Selecting among crystals of space group P3m1 by maximum zone-centre phonon frequency without LO shift

Among 9 crystals of space group P3m1, the search looks for one with a maximum zone-centre phonon frequency without LO shift of 669 cm⁻¹, within 20 cm⁻¹. Each candidate is calculated separately with SevenNet-l3i5 in SevenNet. Values of the bulk modulus, known from earlier calculations, are available for every candidate:

\begin{tabular}{lr}
\hline
candidate & bulk modulus (GPa) \\
\hline
MgSnP2 & 49.10 \\
TaSi2C3 & 202.60 \\
CrW3B8 & 322.59 \\
CrWCN & 384.76 \\
Nb2GeC & 114.69 \\
MgZn2CdTe4 & 37.90 \\
Si7PbC8 & 197.80 \\
Fe3Co10Pt & 82.89 \\
Mg6TeS5 & 50.64 \\
\hline
\end{tabular}

Among crystals of space group P3m1, a higher bulk modulus mostly goes with a higher maximum zone-centre phonon frequency without LO shift, according to earlier results. This guides the choice of candidates.

Calculation of Si7PbC8 comes first and gives 894 cm⁻¹.

The result lies above the target. Next is Fe3Co10Pt, whose bulk modulus of 82.89 GPa is lower, and the calculation gives 382 cm⁻¹.

Drawing a straight line through the last two results places the target near a bulk modulus of 147.30 GPa. Next is Nb2GeC (114.69 GPa), which gives 741 cm⁻¹.

The search ends without a match. Based on the results so far and the rule that guided the search, the wanted crystal should have a bulk modulus between 82.89 GPa and 114.69 GPa, but none of the untried candidates falls in this range. The closest result came from Nb2GeC, with 741 cm⁻¹.